**Finding the biaxial strain in the (001) plane that gives Cd2TeSe (P-4m2) a target volume per atom**

The target here is a volume per atom of 32.495 Å³ for Cd2TeSe (P-4m2), accepted within 0.020 Å³. Runs at different values of the biaxial strain in the (001) plane are calculated with PET-MAD-S 1.6 in UPET 0.3.1 until one meets it. Only the settings 0, +1, +2 and +3 % can be computed.

The starting point is 0 %, and the result there is 32.008 Å³. The current result is too low. Since stretching a crystal usually gives it more volume, the next setting is chosen on the side that corrects this, which is +1 %. It gives 32.175 Å³. A linear estimate from the last two results places the target near +2.9 %. The next run is therefore at +3 %, the closest setting available, and it gives 32.499 Å³. The search is complete after three runs, because this value is within the tolerance.